Using PBEsol in the unnamed plane-wave code, we calculate the minimum direct gap of 11 crystals of space group Immm one by one until one comes within 0.1 eV of 0.6 eV.

The table below lists the formation energy for each candidate, as found in earlier calculations.

```
candidate  formation energy (eV/atom)
Hf3SnO8                         -3.05
SrMg2O3                         -2.71
Li9Bi2Sb                        -0.60
Y3In2N5                         -1.02
KIn2Cl3                         -1.17
SrCa2O3                         -2.77
Lu2Se3                          -1.78
Ti3SnO8                         -2.74
Zr3SnO8                         -3.00
Mg4ZnO5                         -2.49
KAg2Cl3                         -0.92
```

To choose among the candidates, we lean on earlier results for crystals of space group Immm. In those, a higher formation energy mostly came with a smaller minimum direct gap.

We start with SrCa2O3, which gives 2.8 eV. That is too high, so we pick a crystal with a higher formation energy next: Li9Bi2Sb, whose formation energy is -0.60 eV/atom. It gives 0.6 eV. So this crystal matches within the tolerance, and the search stops here.